The question is at which strain along [110] under uniaxial stress the density of ZrHfO4 (P-4m2) reaches 8.093 g/cm³, within 0.008 g/cm³. Calculations with PBE in SIESTA 5.4.2 answer it. Runs can be carried out at -1.6, -0.8, 0, +0.8 and +1.6 % and at no other settings.

The search starts at +0.8 %. The result is 8.014 g/cm³. The current value is too low. From physics, stretching a crystal usually lowers its density. The search therefore moves to 0 %. This run gives 8.053 g/cm³.

A straight line through the last two runs reaches the target at about -0.82 %. The nearest available setting is -0.8 %. It gives 8.088 g/cm³. That meets the target of 8.093 g/cm³. No further runs are needed.